The problem is to find which of 9 films that contain titanium has a density of states near the Fermi level of 1.012 states/eV per atom, within 0.020 states/eV per atom. The density of states near the Fermi level is calculated with PBEsol in VASP, for one candidate at a time.

Earlier work has established the mean nearest-neighbour distance of all candidates. The values are as follows.

```
candidate        crystal structure    film  mean nearest-neighbour distance (Å)
HfTiRuN3(010)                 Imm2   4.1 Å                                2.028
TiAu2(100)                  I4/mmm   3.4 Å                                2.588
HfTiSi(001)                   Cmcm   6.4 Å                                2.640
TiTaCo2Si2(100)             Pmn2_1   3.6 Å                                2.311
TiCoSi(100)                   Pnma  12.1 Å                                2.327
TiAlCoCu(110)                 P4mm   5.9 Å                                2.428
TiAg(100)                   P4/nmm   5.7 Å                                2.722
TiN(001)                 rock salt  14.7 Å                                2.066
ZrTiN2(11-20)                P-6m2   7.6 Å                                2.067
```

The choice is guided by a tendency seen in earlier results for films that contain titanium: a larger mean nearest-neighbour distance mostly goes with a higher density of states near the Fermi level.

1. For TiN(001), the first candidate, the density of states near the Fermi level is found to be 0.448 states/eV per atom.
2. Too low a value calls for a larger mean nearest-neighbour distance. The next candidate is TiAu2(100), at 2.588 Å, and it yields 1.018 states/eV per atom.

This meets the requirement, and the search is complete after two runs.